### Among crystals of space group Immm, a crystal with the wanted formation energy

The task is to find, among 13 crystals of space group Immm, a crystal with a formation energy of -0.592 eV/atom within 0.100 eV/atom. We calculate one candidate after another with LDA, using VASP. Earlier calculations supply the mean nearest-neighbour distance for all candidates, and I list them here.

| candidate | mean nearest-neighbour distance (Å) |
|---|---|
| Zr2HfTiO8 | 1.998 |
| Lu2TaN3O | 2.019 |
| Hf2GeSnO8 | 1.958 |
| NiCu2 | 2.453 |
| NiIr2Si6 | 2.361 |
| Ga4Te3S3 | 2.603 |
| CoPt2Si6 | 2.337 |
| Mg4CdO5 | 2.079 |
| NiIr2 | 2.585 |
| Zr2HfS6 | 2.645 |
| NbMo3 | 2.711 |
| Sb4Te3S3 | 2.820 |
| Sc3Al2N5 | 2.106 |

Among crystals of space group Immm, a larger mean nearest-neighbour distance mostly goes with a higher formation energy, according to earlier results. This guides which candidate I pick next.

The search opens with Hf2GeSnO8, which gives -2.969 eV/atom. With the result below the target, we turn to a larger mean nearest-neighbour distance. The candidate NiCu2 has a mean nearest-neighbour distance of 2.453 Å and gives 0.010 eV/atom. Drawing a straight line through the last two points, we find the target at a mean nearest-neighbour distance of roughly 2.353 Å. We choose NiIr2Si6, whose mean nearest-neighbour distance of 2.361 Å lies closest, and obtain -0.541 eV/atom. This ends the search: NiIr2Si6 gives -0.541 eV/atom, close enough to the target, after three runs.